# Search among crystals of two elements for a given transverse speed of sound

Target for this search: a transverse speed of sound of 2.127 km/s, within 0.020 km/s, among 10 crystals of two elements. The candidates are calculated one by one with MEAM in LAMMPS.

For each candidate, the mean nearest-neighbour distance is available from earlier work and is summarised here.

```
candidate,mean nearest-neighbour distance (Å)
CoCu (Fd-3m),2.542
FeCo3 (C2/m),2.483
CoCu3 (Cu3Au type),2.555
CoCu (P4/nmm),2.518
Ti5Co11 (P4mm),2.507
Fe2Ni (I4/mmm),2.523
CoCu5 (P2/m),2.540
Co2Cu (I4/mmm),2.502
Co2Ni3 (Immm),2.486
FePd (WC type),2.669
```

In earlier work on crystals of two elements, crystals with a larger mean nearest-neighbour distance have mostly shown a lower transverse speed of sound. The next candidate is chosen with this in mind.

The search began with Co2Ni3. Its transverse speed of sound came out as 3.163 km/s.

Too high. Following the rule of thumb, FePd was chosen next for its larger mean nearest-neighbour distance of 2.669 Å, and it gave 2.125 km/s.

The result matches the target of 2.127 km/s, so this is the crystal that was looked for. The search took two runs.